**Searching over biaxial strain in the (100) plane for a target maximum atomic spin moment in FeNiB2 (I-4m2)**

Our question: at what biaxial strain in the (100) plane does the maximum atomic spin moment of FeNiB2 (I-4m2) reach 1.221 μB, within 0.020 μB? We answer it with vdW-DF-C09 calculations in SIESTA 5.4.2. Keep in mind where the structures come from. They were relaxed earlier with PBE. Runs are possible at 0, +1.2, +2.4 and +3.6 %, and at no other setting.

We start at 0 %. The result is 1.093 μB.

The first run sat at the edge of the available settings. Its result was too low, so every remaining candidate lies on one side. We try +1.2 % and get 1.207 μB.

This is close enough to the target of 1.221 μB. We stop here.